Problem: find a crystal among 11 films with (010) faces that contain tellurium with an electron affinity of 4.74 eV, within 0.06 eV. Method: calculate the electron affinity with PBE in Quantum ESPRESSO 7.5, candidate by candidate.

The band gap of the candidates, from earlier calculations, is as follows.

| candidate | crystal structure | film | band gap (eV) |
|---|---|---|---|
| K6Au6Ge3Te4Se8(010) | – | 10 Å, Te at the surface | 1.30 |
| Zn3TeSeS(010) | Cm | 8.2 Å | 1.97 |
| Ti2SiTe6(010) | C2/m | 3.6 Å | 0.48 |
| Hg3TeSe2(010) | Imm2 | 6.8 Å | 0.49 |
| Zn5Te2SeS2(010) | Imm2 | 6.2 Å | 1.36 |
| AlAgTeSe(010) | Cc | 4.4 Å | 2.64 |
| Na2Au2TeSe(010) | Amm2 | 9.3 Å | 1.98 |
| RbKLa2Te4(010) | C2/m | 7.1 Å | 1.28 |
| BiSb3Te4Se2(010) | Cm | 8.4 Å | 1.03 |
| ZnCdHgTe3(010) | Cm | 6.9 Å | 1.22 |
| Ge2BiSbTe5(010) | Cm | 12.3 Å | 0.70 |

The choice is guided by earlier results for films with (010) faces that contain tellurium, in which a larger band gap mostly comes with a smaller electron affinity.

First, Zn5Te2SeS2(010) is calculated. The result is 3.75 eV.

Too low. A smaller band gap should help, so the next candidate is Ti2SiTe6(010), with a band gap of 0.48 eV. It gives 4.70 eV.

The search is therefore complete after two runs, and this crystal is the answer.